Finding the biaxial strain in the (111) plane that gives CdSe (zinc blende) the wanted volume per atom

This search concerns CdSe (zinc blende). We want the biaxial strain in the (111) plane at which its volume per atom is 27.383 Å³, within 0.060 Å³. All runs use Stillinger-Weber in LAMMPS. Only the settings -1.5, -0.75, 0, +0.75 and +1.5 % can be used for the runs.

We start at 0 %. The result is 27.681 Å³.
So far the result is too high. We use a known fact here: stretching a crystal usually gives it more volume. This points to -1.5 %, which gives 27.093 Å³.
A straight line through the last two points crosses the target near -0.76 %. The closest setting we can run is -0.75 %. It gives 27.387 Å³.
This is close enough to 27.383 Å³. We stop after three runs.